Among 13 crystals that contain phosphorus, we looked for an elastic constant C11 of 124.78 GPa to within 4.00 GPa, calculating one candidate at a time with PBEsol in VASP 6.6.1. Earlier calculations had given the volume per atom for every candidate, as shown in the following table.

| candidate | structure | volume per atom (Å³) |
|---|---|---|
| AlGa4P5 | I-4m2 | 20.16 |
| Ca3Ag3As2P | P-62m | 20.15 |
| K4ZnAsP | R3m | 34.46 |
| ScGaAsP | P3m1 | 24.25 |
| In4GeP2Te | I-42m | 28.61 |
| KSnP | P6_3mc | 28.84 |
| RbAg2PS4 | I-42m | 22.41 |
| Al2AsP | R-3m | 17.03 |
| ZnAgPS4 | I-4 | 21.37 |
| BaBe2P2 | I4/mmm | 17.42 |
| AlGa4AsP4 | R3m | 20.66 |
| Sr2PBr | R-3m | 30.80 |
| KZnP | P6_3/mmc | 23.73 |

Earlier results for crystals that contain phosphorus showed that those with a larger volume per atom mostly have a lower elastic constant C11. This guided the choice of candidates.

The first candidate was KSnP, and its elastic constant C11 came out as 68.06 GPa. This was too low, so a crystal with a smaller volume per atom came next: RbAg2PS4, whose volume per atom is 22.41 Å³. It gave 75.52 GPa. The value was below the target. We moved to a smaller volume per atom and took Al2AsP (17.03 Å³), which gave 161.28 GPa. Following a straight line through the last two points, we aimed for a volume per atom of about 19.32 Å³. The nearest remaining crystal, Ca3Ag3As2P at 20.15 Å³, gave 128.33 GPa. The result was within the tolerance, and the search ended with this crystal.